The biaxial strain in the (0001) plane at which Cd2TeSe (P3m1) reaches a desired density

This search asks which biaxial strain in the (0001) plane gives Cd2TeSe (P3m1) a density of 5.279 g/cm³, to within 0.008 g/cm³. Each step is a PBE calculation in VASP 6.6.1. We can compute the crystal only at 0, +0.8, +1.6 and +2.4 %.

The first run, at 0 %, gives 5.429 g/cm³. The value so far is too high. Since stretching a crystal usually lowers its density, the next run moves to +1.6 %, which gives 5.325 g/cm³. A straight line through the last two runs reaches the target at about +2.31 %. The nearest available setting is +2.4 %, and it gives 5.275 g/cm³. This result lies close enough to the target of 5.279 g/cm³, and the search ends after three runs.